**Search over biaxial strain in the (001) plane for a target band gap in KNO3 (Pnma)**

At which biaxial strain in the (001) plane does the band gap of KNO3 (Pnma) come to 2.66 eV, within 0.01 eV? We answer this with LDA runs in SIESTA 5.4.2. The setup allows runs at 0, +1, +2 and +3 % and at no other settings.

First run at 0 %: 2.56 eV. The value from the first run, at an end of the range, is too low. The search therefore continues on the remaining side with +1 %, and the result is 2.60 eV.

We continue in the same direction, to +2 %, since the last step falls short. Result: 2.63 eV. The linear estimate from the last two runs points to +3.0 %. We run at +3 %, the closest setting we have, and get 2.66 eV. This is within the tolerance, so the search stops here.